### The minimum direct gap of InAlSb2 (P-4m2) as a function of strain along [001] under uniaxial stress

The question here is which strain along [001] under uniaxial stress gives InAlSb2 (P-4m2) a minimum direct gap of 0.733 eV, within 0.006 eV, and we settled it with PBE calculations in PySCF. The geometries used here come from earlier relaxations with LDA. The available runs are restricted to -0.75, 0, +0.75 and +1.5 %, and intermediate settings were not computed.

The search began at 0 %, where the value is 0.718 eV. That falls short of the target. To learn which way to move, we ran a second calculation at +1.5 %, with a result of 0.650 eV.

The value moved away from the target, and the next run was therefore at -0.75 %, on the opposite side. It gives 0.750 eV. None of the available settings gives a result within the tolerance of the target. The target, 0.733 eV, sits between the results at the adjacent settings -0.75 % and 0 %. The closer one is 0 %, at 0.718 eV, and linear interpolation places the target at roughly -0.35 %.